### The minimum direct gap of crystals that contain fluorine and the choice of a crystal

Here the search runs over 12 crystals that contain fluorine. The aim is a minimum direct gap of 3.5 eV, within 0.2 eV, and each candidate is calculated separately with r2SCAN in VASP 6.6.1. For each candidate, the formation energy is already known from previous calculations, and the table below gathers them.

```
candidate         formation energy (eV/atom)
BaCdF4 (R-3m)                          -3.25
Ca2PF (P-3m1)                          -2.04
ZnF2 (Pbcn)                            -2.59
AlF3 (ReO3 type)                       -3.89
ZnF2 (rutile)                          -2.60
KZnCO3F (P-6m2)                        -1.87
PbF2 (Pnma)                            -2.58
K2PtF4 (P4/mmm)                        -2.32
ScH2F (P4/mmm)                         -1.60
TiZnF6 (R-3)                           -3.29
Rb2SnF6 (Fm-3m)                        -2.97
CdF2 (rutile)                          -2.44
```

Within crystals that contain fluorine, earlier results show a higher formation energy mostly paired with a smaller minimum direct gap, and this is what guides the choice here. The search starts with TiZnF6. Its minimum direct gap is 4.6 eV. To bring the value down, we move to a higher formation energy and take Rb2SnF6, at -2.97 eV/atom. The calculation gives 6.5 eV. With Rb2SnF6 the value moved the wrong way. The formation energy guides the search, but it does not decide everything, and we carry on. Since the value is too high, the next candidate is Ca2PF, with a higher formation energy of -2.04 eV/atom. Its result is 0.7 eV. By a linear estimate the target should lie at a formation energy of about -2.49 eV/atom. No remaining candidate is closer than CdF2, at -2.44 eV/atom, and its result is 3.5 eV. Its result lies within the tolerance of the target, so this is the crystal sought, found after four runs.